Among 10 crystals that contain antimony, one is sought whose density is 6.02 g/cm³ within 0.20 g/cm³. Calculations with PBE in GPAW are run on one candidate after another.

The mean atomic mass of each candidate is known in advance and listed here.

<table>
<tr><th>candidate</th><th>structure</th><th>mean atomic mass (u)</th></tr>
<tr><td>Ag2Sb2Te3S3</td><td>Cm</td><td>93.8</td></tr>
<tr><td>MnNiSb</td><td>half-Heusler</td><td>78.5</td></tr>
<tr><td>LiSbSe2</td><td>P2_1/m</td><td>71.7</td></tr>
<tr><td>BiSb</td><td>P2_1/m</td><td>165.4</td></tr>
<tr><td>Ca2SbF</td><td>P4/mmm</td><td>55.2</td></tr>
<tr><td>LaPd2Sb2</td><td>P4/nmm</td><td>119.1</td></tr>
<tr><td>GaB2SbAs2</td><td>P3m1</td><td>60.5</td></tr>
<tr><td>Ni2SbAs</td><td>P-6m2</td><td>78.5</td></tr>
<tr><td>KAg2SbS4</td><td>I-42m</td><td>63.1</td></tr>
<tr><td>Na4NbSbAs4</td><td>I222</td><td>60.6</td></tr>
</table>

Earlier results for crystals that contain antimony show that those with a higher mean atomic mass mostly have a higher density. We use this to choose the next candidate.

1. For Na4NbSbAs4, the first candidate, the calculation gives 3.48 g/cm³.
2. Since the result is too low, we turn to Ag2Sb2Te3S3, which has a higher mean atomic mass (93.8 u). It gives 5.23 g/cm³.
3. By a linear estimate, the target needs a mean atomic mass of about 108.8 u. Among the remaining crystals, LaPd2Sb2 is closest at 119.1 u. Its result is 8.50 g/cm³.

The window for the mean atomic mass is 93.8 u to 119.1 u, based on the results so far and the rule guiding the search. Checked against the untried candidates, it comes up empty. The nearest value we found was 5.23 g/cm³, for Ag2Sb2Te3S3. The search ends without a match.